## How the biaxial strain in the (001) plane controls the density of Sb4Te3S3 (C2/m)

The task is to find the biaxial strain in the (001) plane that brings the density of Sb4Te3S3 (C2/m) to 5.50 g/cm³, within 0.01 g/cm³. Each run is a calculation with r2SCAN+D3(BJ) in the unnamed code. Runs are possible at -2, -1, 0, +1 and +2 %, and at no other setting.

We begin at -2 %. The result is 5.64 g/cm³. So far the result is too high. It is known that stretching a crystal usually lowers its density. The search therefore moves to 0 %. The value there is 5.50 g/cm³. This is within the tolerance. No further run is needed.